InP (zinc blende): band gap against isotropic strain

The task is to find the isotropic strain for which the band gap of InP (zinc blende) equals 0.8 eV, allowing 0.1 eV. Runs are done with PBE in the unnamed code. Possible settings for the runs: -4.11, -2.32, 0 and +0.69 % only.

First run at 0 %: 0.4 eV.

That is below the target. With only one point the direction is unclear, so a second run at -4.11 %, giving 1.1 eV.

A straight line through the last two runs reaches the target at about -2.35 %. Nearest available setting is -2.32 %, which gives 0.8 eV.

That meets the target of 0.8 eV within tolerance. No further runs needed.